**Searching crystals that contain caesium for a chosen refractive index**

Among 12 crystals that contain caesium, we look for one whose refractive index is 1.390, give or take 0.050, using PBEsol in VASP to calculate one candidate after another. Earlier calculations supply one number per candidate, the band gap:

\begin{tabular}{lrr}
\hline
candidate & structure & band gap (eV) \\
\hline
CsKF2 & P4/mmm & 5.0 \\
CsRbLiInCl6 & F-43m & 2.9 \\
CsCl & zinc blende & 4.5 \\
Cs4IClF2 & P4/m & 3.2 \\
CsBiS2 & R-3m & 1.2 \\
Cs2NaAlH6 & Fm-3m & 2.1 \\
CsTiTlH6 & P3m1 & 1.5 \\
Cs2TiAg2S4 & P4\_2/mcm & 1.4 \\
CsHF2 & I4/mcm & 6.6 \\
Cs2NaScBr6 & Fm-3m & 3.1 \\
CsRbAg4I6 & Amm2 & 2.2 \\
CsYTe2 & R-3m & 1.1 \\
\hline
\end{tabular}

The search is guided by earlier results for crystals that contain caesium, in which a larger band gap usually came with a lower refractive index.

The first candidate is Cs2TiAg2S4, with a refractive index of 2.272.

The result is too high. Aiming lower, we pick a candidate with a larger band gap, namely CsCl with 4.5 eV, and obtain 1.422.

CsCl gives 1.422, close enough to 1.390, and the search is complete after two runs.